A crystal with the wanted bulk modulus among crystals of space group P3m1

Which of the 12 crystals of space group P3m1 has a bulk modulus of 19.43 GPa, give or take 3.00 GPa? I checked one candidate at a time with PET-MAD-S 1.6+D3(BJ) calculations in UPET 0.3.1. Earlier calculations already give the mean nearest-neighbour distance of every candidate, listed below.

```
candidate   mean nearest-neighbour distance (Å)
In3SbAsP                                 2.6154
Mg2BrCl3                                 2.5296
Ga3InS4                                  2.3810
GaIn3TeSe3                               2.6356
Ga2InSb3                                 2.6799
Al2InP2N                                 2.2403
Ca2BrCl3                                 2.7677
Al3Ga5S8                                 2.3200
Al2InAsP2                                2.3946
Al6As5P                                  2.4248
GaIn3Se3S                                2.5705
ZnSiN2                                   1.7716
```

Among crystals of space group P3m1, a larger mean nearest-neighbour distance has mostly gone with a lower bulk modulus in earlier results. That steered which candidate I picked next. I started with Al6As5P, which gave 73.16 GPa. Too high, so I picked Ga2InSb3, whose mean nearest-neighbour distance of 2.6799 Å is larger. Its result was 47.88 GPa. To bring the value down, I chose Ca2BrCl3, with a larger mean nearest-neighbour distance of 2.7677 Å, and it gave 18.09 GPa. That puts it within the tolerance, so I stopped the search with this crystal.